## Selection from point defects in crystals that contain germanium on the basis of maximum gap near the Fermi level

This memo sets out a search among 13 point defects in crystals that contain germanium for a maximum gap near the Fermi level of 1.799 eV within 0.060 eV, calculating one candidate at a time with PBEsol in GPAW.

For each candidate, the distance to the site's neighbours from previous calculations is tabulated below.

\begin{tabular}{lrrr}
\hline
candidate & crystal structure & defect & mean distance to neighbours (Å) \\
\hline
GeSeS & I2\_12\_12\_1 & Si-doped, cell of 36 atoms & 2.215 \\
GeBiSbSe4 & – & Mg-doped, sheet, cell of 28 atoms & 2.775 \\
GeSnTeSe & R3m & S-doped, cell of 28 atoms & 2.521 \\
Si2GeN4 & P2\_1/m & 12.5\% Sb & 2.019 \\
Si5Ge & Pmma & B-doped, cell of 48 atoms & 2.094 \\
Si3Ge3As2P4 & – & S-doped, sheet, cell of 36 atoms & 2.329 \\
HfSi4GeN8 & F-43m & 6.25\% O & 1.974 \\
GeO2 & rutile & 6.25\% F & 2.077 \\
Si3Ge & Cm & As-doped, cell of 24 atoms & 2.440 \\
Si7Ge3 & R3m & As-doped, cell of 30 atoms & 2.460 \\
Ge3SnSe8 & P-4 & Si-doped, cell of 24 atoms & 2.288 \\
GeC & P3m1 & P-doped, cell of 30 atoms & 2.267 \\
SiGeO4 & Cmmm & 12.5\% N, +1\% biaxial strain in the (001) plane & 1.877 \\
\hline
\end{tabular}

The selection draws on earlier results for point defects in crystals that contain germanium, in which a larger distance to the site's neighbours has mostly been accompanied by a smaller maximum gap near the Fermi level. First candidate: S-doped GeSnTeSe, giving a maximum gap near the Fermi level of 0.303 eV. Next comes Si2GeN4 with 12.5% Sb, chosen for its smaller distance to the site's neighbours of 2.019 Å because the last result was too low, and it yields 1.808 eV. This crystal fits the target, and the search stops here.